Which of 12 single layers reaches an ionisation energy of 5.716 eV? A deviation of up to 0.080 eV is accepted. The candidates are calculated one after the other, using PBEsol in VASP. For each candidate, the band gap was calculated earlier. The table below collects these values.

```
candidate	band gap (eV)
PbBi2Se4	0.8
ZrTiSeS2O3	0.4
MgZnBr4	3.5
VPC2	0.3
Zr2TiSnS8	0.6
CaMg2Br6	4.6
MgAl2S4	2.0
Hf3SnSe7S	0.2
Pt3Te2Se2S2	0.8
Al2PBr	0.5
Pt2SnS6	2.0
MgIn2Se4	0.7
```

Guide for the search: earlier results for single layers. In these, the ionisation energy is mostly higher where the band gap is larger. The first calculation is for Zr2TiSnS8. The result is 6.317 eV. Too high. The next pick is Hf3SnSe7S, whose band gap is smaller, at 0.2 eV. It gives 5.721 eV. The condition is fulfilled by this crystal. No further candidates are examined.